Finding the pressure at which CuAuO2 (R-3m) reaches a given density

For CuAuO2 (R-3m), the pressure was sought at which the density equalled 10.070 g/cm³ to within 0.030 g/cm³. The runs used PBE in VASP. Runs were possible only at the following settings: 0, 2, 4, 6 and 8 GPa.

Starting at 0 GPa, the calculated value was 9.919 g/cm³. The run left the value too low. As pressure raises the density, the setting was moved to 4 GPa, and the result was 10.211 g/cm³. A linear estimate from the last two runs put the target at about 2.1 GPa, so the next run was made at the nearest available setting, 2 GPa. It gave 10.069 g/cm³. The tolerance was met at this point, and the search ended.